We sought the biaxial strain in the (001) plane at which the strain normal to the plane of MoAs (Pnma) reaches 0.93 %, within 0.20 %, using HSE06 calculations in the unnamed code. Runs can be carried out only at -2, -1, +1 and +2 %, with no intermediate settings.

A first calculation at −2 % gives a value of 1.66 %. With the current value too high, the choice of the next setting follows from the fact that a crystal that is stretched in a plane usually gets thinner across it. Accordingly, −1 % is calculated next and yields 0.83 %. The result lies close enough to 0.93 % to fall within the tolerance, and no further runs are needed. Interpolation between the runs places the setting for exactly 0.93 % at roughly −1.12 %.